For Ba2TiSnO6 (P4mm), the strain along [110] under uniaxial stress is changed until the density is 6.601 g/cm³, within 0.007 g/cm³. All runs are done with PET-MAD-S 1.6+D3(BJ) in UPET. Only the values -1.5, 0, +1.5 and +3 % can be sampled in the calculations.

The starting point is 0 %. It gives 6.646 g/cm³.

The value is too high at this point. We moved to +1.5 %, since stretching a crystal usually lowers its density. The new value is 6.597 g/cm³. This result lies close enough to the target of 6.601 g/cm³. The search stops after two runs.